### Selecting crystals that contain magnesium by Debye temperature

The task is to identify which of 9 crystals that contain magnesium has a Debye temperature within 20 K of 715 K, calculating the Debye temperature with SevenNet-l3i5 in SevenNet for one candidate at a time.

The following table gives the known mean atomic mass of every candidate.

| candidate | structure | mean atomic mass (u) |
|---|---|---|
| MgAlInO4 | R3m | 32.87 |
| MgZn2Si2GeP6 | Cm | 39.14 |
| MgZn2SeS2 | P3m1 | 49.69 |
| MgZn3Se4 | Pm-3m | 67.04 |
| MgZnCd3Te5 | Cm | 106.49 |
| MgZnCd2O4 | P3m1 | 47.31 |
| MgZnGe4O10 | Amm2 | 33.76 |
| Li3Mg2In2Ni | P-4m2 | 44.72 |
| MgAl2O4 | spinel | 20.32 |

For crystals that contain magnesium, earlier results indicate that the Debye temperature is mostly lower where the mean atomic mass is higher. The choice of candidates follows this trend.

Candidate 1, MgZnCd2O4, yields 316 K. That is too low, so a crystal with a lower mean atomic mass comes next: MgAl2O4, with a mean atomic mass of 20.32 u. It gives 812 K. The last two results, on a straight line, place the target near a mean atomic mass of 25.60 u. We take MgAlInO4, the closest of the rest at 32.87 u, and obtain 532 K. With three runs completed, the results and the guiding rule narrow the mean atomic mass of the wanted crystal to the range from 20.32 u to 32.87 u. The candidate list contains no untried crystal in this range, so the search ends here. The nearest result was 812 K, for MgAl2O4.